**Selecting a crystal with a prescribed lattice parameter a from crystals of space group P3m1**

The task is to identify which of 10 crystals of space group P3m1 reaches a lattice parameter a of 4.288 Å within 0.030 Å. Calculations with PBE+D3 in CP2K 2026.2 treat one candidate at a time.

The mean atomic mass of each candidate is already known and is listed below.

| candidate | mean atomic mass (u) |
|---|---|
| SiPb3 | 162.4 |
| Cd3Te2Se | 111.9 |
| Al4TeSeS2 | 47.3 |
| Ge5Sn3 | 89.9 |
| AlIn2Sb2As | 95.8 |
| Si7SnC8 | 25.7 |
| SiGe3 | 61.5 |
| AlGaSbP | 62.4 |
| SiSn3 | 96.1 |
| ZnCdSe2 | 83.9 |

The choice of candidates is guided by earlier results for crystals of space group P3m1, in which a higher mean atomic mass mostly coincides with a larger lattice parameter a.

The calculation for SiPb3, taken first, yields 4.660 Å. To bring the value down, the next candidate is Cd3Te2Se, with a lower mean atomic mass of 111.9 u. Its result is 4.545 Å. Because the result is too high, Ge5Sn3 is calculated next. Its mean atomic mass of 89.9 u is lower, and it yields 4.296 Å. The crystal therefore meets the requirement, and no further candidate is examined.